This search targets a lattice parameter a of 4.06 Å (within 0.01 Å) for CdS (wurtzite), varying the share of Cd replaced by Ti. All runs use SevenNet-l3i5+D3(BJ) in SevenNet. Runs can be performed at 0, 5.56, 12.5 and 25 %, but not at any intermediate setting.

Starting at 12.5 %, we obtain 4.12 Å. Too high so far. To see which way to move, we add a run at 5.56 %, giving 4.13 Å. We reverse direction and run at 25 %, obtaining 4.06 Å. This lies within the tolerance, which completes the search.